Which of 12 crystals that contain tantalum has a density of 4.887 g/cm³, within 0.100 g/cm³? The density is calculated for one candidate at a time, with PBE+D3(BJ) in the unnamed code.

The following table lists the candidates with their mean atomic mass, known beforehand.

```
candidate,mean atomic mass (u)
TaAsCl (R3m),97.11
TaSbF8 (P2/m),45.47
HfTaSe4 (C2/m),112.55
TaSeS (C2),97.33
TaSe2 (Pa-3),112.96
TaReS4 (P-6m2),82.57
Ta2W2Se7S (P3m1),109.54
Ta2Mo2TeSe7 (P3m1),102.85
TaMo3S8 (Pmm2),60.44
HfTaSe3S (Cm),104.74
TaMoI2N2 (P-6m2),93.12
TaMo3S8 (P-6m2),60.44
```

Earlier results for crystals that contain tantalum show a trend. Those with a higher mean atomic mass mostly have a higher density. We use this to guide the choice.

We start with TaAsCl, which gives 8.354 g/cm³. This is too high, so the next candidate has a lower mean atomic mass: TaSbF8, with 45.47 u. It gives 4.862 g/cm³. The value fits the target within the tolerance. The search ends after two runs.